We asked at which biaxial strain in the (001) plane the lattice thermal conductivity at 300 K of C (diamond) reaches 2169.6 W/(m K), to within 30.0 W/(m K), and answered this with PBEsol calculations in VASP. Only the settings -1.6, -0.8, 0, +0.8 and +1.6 % are accessible in these calculations.

The search begins at −1.6 %, with a result of 2651.4 W/(m K). Because the first run was made at an extreme setting and its value came out too high, the search can move in one direction only. With 0 %, the result is 2327.4 W/(m K). The linear estimate based on the last two runs is about +0.78 %. At +0.8 %, the nearest setting available, the result is 2185.3 W/(m K). This value is close enough to the target of 2169.6 W/(m K), and no further runs are needed.